### Finding a crystal with the right electron affinity among films with (001) faces

Let's find a crystal among 9 films with (001) faces whose electron affinity is 4.56 eV, within 0.20 eV. We run VASP 6.6.1 with rSCAN on one candidate at a time. These calculations use structures that were relaxed with a different method, PBEsol.

Here is the band gap for each candidate, known from earlier calculations:

| candidate | crystal structure | film | band gap (eV) |
|---|---|---|---|
| RbAg2Br3(001) | – | 10 Å, Ag at the surface | 1.9 |
| Li2PtF6(001) | P4_2/mnm | 13.7 Å | 2.8 |
| RbBr(001) | – | 10 Å, Rb at the surface | 4.9 |
| SnTe(001) | rock salt | 15.7 Å | 0.3 |
| LiF(001) | rock salt | 4.0 Å | 7.7 |
| TiSiO4(001) | P2_1 | 4.8 Å | 1.2 |
| GeO2(001) | rutile | 7.2 Å | 1.1 |
| TiO2(001) | Pnma | 13.5 Å | 3.0 |
| RbK2Br3(001) | – | 10 Å, K at the surface | 4.9 |

Earlier results give a useful rule for films with (001) faces: where the band gap is larger, the electron affinity is mostly smaller. We let this guide the choice.

First up is TiO2(001), with an electron affinity of 3.97 eV. With the value below the target, Li2PtF6(001) is tried next for its smaller band gap of 2.8 eV. The result is 4.68 eV. That matches the target of 4.56 eV, and we can stop after two runs.